# The biaxial strain in the (0001) plane at which WMoTe2Se2 (P-6m2) reaches a given mean nearest-neighbour distance

Task: find the biaxial strain in the (0001) plane at which WMoTe2Se2 (P-6m2) has a mean nearest-neighbour distance of 2.631 Å, within 0.001 Å. The runs use r2SCAN+D3(BJ) in VASP. We can run the calculation at -0.5, 0, +0.5 and +1 % only.

Start at 0 %. The result is 2.628 Å. The value so far is too low. We know that stretching a crystal usually moves its atoms apart. So the next setting is +1 %. It gives 2.635 Å.

From the last two runs, a straight line puts the target at about +0.43 %. The nearest setting is +0.5 %. There we get 2.631 Å. This is within the tolerance of the target value. We stop here after three runs.